At which pressure does the mean nearest-neighbour distance of In3BP4 (P-43m) reach 2.2538 Å, within 0.0010 Å? I answer this question with GFN1-xTB calculations in tblite. I can only run the calculation at the following settings: 0, 0.5, 1, 1.5 and 2 GPa.

I begin at 0 GPa, which gives 2.2681 Å.

My result is too high at this point. Since pressure usually brings the atoms closer together, the next setting should be 0.5 GPa. It gives 2.2630 Å.

The linear estimate from the last two runs puts the target at about 1.40 GPa. The nearest setting I can use is 1.5 GPa, and there I get 2.2532 Å.

The result is close enough to the target, so I end the search after three runs.